This search looks for the biaxial strain in the (001) plane that brings the density of TaW6 (I4/mmm) to 18.71 g/cm³, within 0.03 g/cm³, using PBE in VASP. Possible settings: -1.5, -0.75, 0, +0.75 and +1.5 % only.

Run one is at 0 % and gives 18.56 g/cm³. Next run: -1.5 %, chosen because the value is too low and stretching a crystal usually lowers its density. It gives 18.89 g/cm³. Drawing a straight line through the last two results puts the target near -0.68 %. Next run at -0.75 %, the nearest available, gives 18.73 g/cm³. Close enough to 18.71 g/cm³, and the search stops here.

Full run list, in order:

\begin{tabular}{lr}
\hline
strain (\%) & density (g/cm³) \\
\hline
0 & 18.56 \\
-1.5 & 18.89 \\
-0.75 & 18.73 \\
\hline
\end{tabular}